### Finding the biaxial strain in the (010) plane at which BaSn2PbO6 (Pmm2) reaches a target density

The aim is the biaxial strain in the (010) plane that brings the density of BaSn2PbO6 (Pmm2) to 8.396 g/cm³, within 0.030 g/cm³. Calculations with r2SCAN in VASP 6.6.1 answer this. Computations were restricted to -4.5, -3, -1.5 and 0 %.

A first run at 0 % gives 8.057 g/cm³.
-1.5 % is chosen next because the value is too low and stretching a crystal usually lowers its density. It gives 8.227 g/cm³.
A linear estimate from the last two runs puts the target at about -3.0 %. The nearest setting available is -3 %, which gives 8.393 g/cm³.
This meets the target within tolerance, which ends the search.